## Finding the thickness of a film with (10-10) faces that gives AlN (wurtzite) a chosen minimum direct gap

The aim was to find the thickness of a film with (10-10) faces that brings the minimum direct gap of AlN (wurtzite) to 2.766 eV, within 0.010 eV. I calculated it with PBE+D3(BJ) in VASP. The structures used here were relaxed beforehand with PBEsol. The answer has to come from runs at 8.1, 10.8, 13.5 and 16.2 Å, as I cannot run at any other setting.

A first calculation at 13.5 Å gives 2.851 eV. Since the result is too high and one run cannot show the direction, I ran a second calculation at 10.8 Å. The result is 2.771 eV. This is within the tolerance, so I ended the search here.